To locate the thickness of a film with (11-20) faces that brings the surface energy of Si2GeC (R3m) to 0.738 J/m² (tolerance 0.010 J/m²), we carried out a series of MACE-MPA-0 calculations with MACE. Calculations are available only at the following settings: 5, 6.7, 8.4 and 10 Å.

We began at 10 Å, which yields 0.620 J/m².

A value below the target at the limiting setting restricted the search to the settings on the opposite side. Accordingly, 8.4 Å was chosen for the second run, and it gave 0.679 J/m².

The previous change moved the value toward the target without reaching it. Proceeding further, to 6.7 Å, yields 0.733 J/m².

With the target of 0.738 J/m² reproduced within the tolerance, the search is complete.